### Finding the pressure at which ZnCdO2 (P3m1) reaches a wanted volume per atom

Using VASP with PBE+U, we search for the pressure at which the volume per atom of ZnCdO2 (P3m1) equals 12.3 Å³, allowing 0.1 Å³. Runs can be performed at 0, 5, 10 and 20 GPa, but not at any intermediate setting.

Our first run is at 0 GPa and gives 14.3 Å³. So far the value is too high. We know that pressure lowers the volume per atom, so the search continues with 10 GPa and obtains 13.1 Å³. A straight line through the last two runs reaches the target at about 16.7 GPa. The nearest available setting, 20 GPa, gives 12.3 Å³. This matches the target of 12.3 Å³ within the tolerance, so the search ends.